# Selecting a crystal from films with (110) faces by its ionisation energy

Which of 13 films with (110) faces has an ionisation energy of 5.35 eV, within 0.07 eV? I calculate the ionisation energy with HSE06 in VASP 6.6.1, one candidate at a time. The crystal structures used here had been relaxed beforehand with PBE.

From earlier calculations I already have the band gap for every candidate:

```
candidate	crystal structure	film	band gap (eV)
Zn3Se2S(110)	–	12 Å, S at the surface	2.663
Ga2BiSb(110)	I-42d	6.7 Å	0.384
SiC(110)	zinc blende	15.5 Å, H-capped	2.607
InCuSe2(110)	I-42d	8.3 Å	1.493
AlAs(110)	zinc blende	4.1 Å	2.661
Si(110)	diamond	9.7 Å, H-capped	1.742
InN(110)	zinc blende	14.3 Å	0.859
NaBr(110)	rock salt	8.5 Å	4.818
HgTe(110)	zinc blende	14.1 Å	0.769
ScAlN2(110)	P4/mmm	8.7 Å	2.462
AlN(110)	zinc blende	7.8 Å	3.488
In2BiP(110)	–	10 Å, P at the surface	0.286
In2AsP(110)	–	8 Å, As at the surface	1.739
```

The choice follows what earlier results show for films with (110) faces, namely that the ionisation energy tends to rise with the band gap.

The first candidate is InCuSe2(110), with an ionisation energy of 5.71 eV. Too high, so I move to a smaller band gap and pick InN(110) (0.859 eV). The result is 5.79 eV. With InN(110) the result went the wrong way, which shows that the band gap is not the only factor. I carry on. Being above the target, the result points to a crystal with a smaller band gap. For In2BiP(110), with 0.286 eV, the calculation gives 4.96 eV. A linear estimate from the last two results gives a band gap of roughly 0.555 eV. The closest remaining candidate is Ga2BiSb(110) (0.384 eV), which yields 4.61 eV. The rule of thumb fails for Ga2BiSb(110): its result is further from the target. So the band gap does not settle it, and I keep searching. Since the value falls short of the target, HgTe(110) was taken next because of its larger band gap of 0.769 eV. The result is 5.35 eV. That matches the target of 5.35 eV within the tolerance, and I stop after five runs.